One candidate at a time, PBE calculations in PySCF 2.15.1 give the electron affinity of 12 films with (001) faces until one reaches 3.21 eV, within 0.20 eV. Below, the band gap of each candidate, taken from earlier calculations.

```
candidate,crystal structure,film,band gap (eV)
SnS2(001),Fd-3m,10.6 Å,0.835
Rb2KF3(001),–,"8 Å, Rb at the surface",4.873
KF(001),–,"8 Å, K at the surface",5.234
SrO(001),–,"13 Å, Sr at the surface",2.721
Ge(001),diamond,"7.2 Å, H-capped",1.482
EuS(001),rock salt,5.8 Å,0.315
Sr3Ca2O5(001),–,"13 Å, Ca at the surface",2.980
BaS(001),rock salt,12.9 Å,2.215
Ba2Sr3O5(001),–,"13 Å, Ba at the surface",1.564
Mg2TeSe(001),–,"12 Å, Se at the surface",0.925
KNa2F3(001),–,"8 Å, Na at the surface",4.675
Sr3Mn2O5(001),–,"13 Å, Mn at the surface",0.652
```

The choice rests on earlier results for films with (001) faces. There, the electron affinity is mostly smaller where the band gap is larger.

First up: Sr3Ca2O5(001). Result: 1.20 eV. The last result is below the target, so the search moves to a smaller band gap. SnS2(001), with 0.835 eV, gives 5.29 eV. The last two points suggest, on a straight line, a band gap of about 1.926 eV. With 2.215 eV, BaS(001) is the closest remaining choice, giving 1.93 eV. Linear estimate from the last two results: a band gap near 1.689 eV. Of the remaining candidates, Ba2Sr3O5(001), at 1.564 eV, comes nearest. Result: 0.55 eV. Band gap pointed one way, but the result for Ba2Sr3O5(001) went the other. The rule of thumb has limits. To bring the value up, the next candidate has a smaller band gap: Mg2TeSe(001) (0.925 eV). It returns 4.04 eV. A straight line through the last two results puts the target at a band gap of about 1.077 eV. Closest among those left is Ge(001) (1.482 eV), which gives 3.18 eV. Done in six runs: this crystal is the one that was looked for.